Using PBE in GPAW 26.7.0, I searched for the biaxial strain in the (10-10) plane at which SiO2 (P3_221) has a volume per atom of 14.1 Å³, with a tolerance of 0.1 Å³. In practice, runs were possible at the following settings and no others: -1.2, 0, +1.2 and +2.4 %.

I started at +1.2 %, which gives 13.7 Å³.
It is known that stretching a crystal usually gives it more volume. As the result up to this point was too low, this pointed towards +2.4 %, which gave 14.0 Å³.
This is close enough to 14.1 Å³ to meet the tolerance, and so the search ended.